## Adjusting biaxial strain in the (001) plane to reach a specified density in YIr2 (cubic Laves)

Target: a density of 14.79 g/cm³ (tolerance 0.01 g/cm³) for YIr2 (cubic Laves), to be reached by adjusting the biaxial strain in the (001) plane. Method PBEsol, code VASP 6.6.1. Calculations are limited to -1, -0.5, 0, +0.5 and +1 %.

A first calculation at +0.5 % yields 14.86 g/cm³.

The current value is too high. Since stretching a crystal usually lowers its density, the next run uses +1 %, which gives 14.79 g/cm³.

This is within the tolerance, and the search ends after two runs.